A search among films that contain scandium for a chosen band gap

We search 13 films that contain scandium for a crystal whose band gap is 2.39 eV to within 0.10 eV. Each candidate is calculated separately with PBE, using the unnamed code. For each candidate, the mean nearest-neighbour distance is available from earlier calculations:

| candidate | crystal structure | film | mean nearest-neighbour distance (Å) |
|---|---|---|---|
| ScN(001) | rock salt | 15.8 Å | 2.22 |
| ScGaIn2N4(11-20) | – | 7 Å, Ga at the surface | 1.99 |
| Sc2TaNbO8(010) | Cmmm | 6.9 Å | 1.97 |
| Sc2O3(0001) | R-3c | 4.8 Å | 1.96 |
| Y2Sc3AlN6(010) | C2/m | 14.6 Å | 2.17 |
| Sc2CN(110) | P4/mmm | 6.9 Å | 2.25 |
| ScZrHf2Si4(100) | – | 11 Å, Sc at the surface | 2.61 |
| LaScTe(100) | – | 9 Å, Sc at the surface | 3.13 |
| GdScSi2(110) | Amm2 | 8.4 Å | 2.62 |
| ScAl3Ga2N6(010) | C2/m | 8.9 Å | 1.98 |
| ScAg2(110) | I4/mmm | 10.1 Å | 2.90 |
| Sc2GeTe3Se(100) | Imm2 | 14.5 Å | 2.73 |
| Y2Sc3N5(110) | I4/mmm | 7.1 Å | 2.24 |

Among films that contain scandium, a larger mean nearest-neighbour distance has mostly gone with a smaller band gap in earlier results. This guides which candidate to try next. The search begins with LaScTe(100), for which the band gap is 0.00 eV. The result lies below the target, so we pick ScN(001), whose mean nearest-neighbour distance of 2.22 Å is smaller. Its result is 0.00 eV. The value is too low. Sc2O3(0001), whose mean nearest-neighbour distance is smaller at 1.96 Å, comes next and gives 2.40 eV. With this result inside the tolerance, the search stops here, after three runs.